For SiGe3O8 (C2/m), we seek the share of Ge replaced by Sn that yields a lattice parameter c of 4.38 Å to within 0.02 Å, by means of SevenNet-l3i5+D3(BJ) calculations in SevenNet. The settings considered here are limited to 0, 33.3, 66.7 and 100 %.

The first calculation, at 33.3 %, gives 4.49 Å. The value is too high. Since one run alone does not show which way to proceed, a further run is made at 100 %, which yields 4.70 Å. As the last step went the wrong way, a run on the other side, at 0 %, is made. This yields 4.39 Å. The result agrees with 4.38 Å to within the tolerance, so the search ends here, after three runs in total.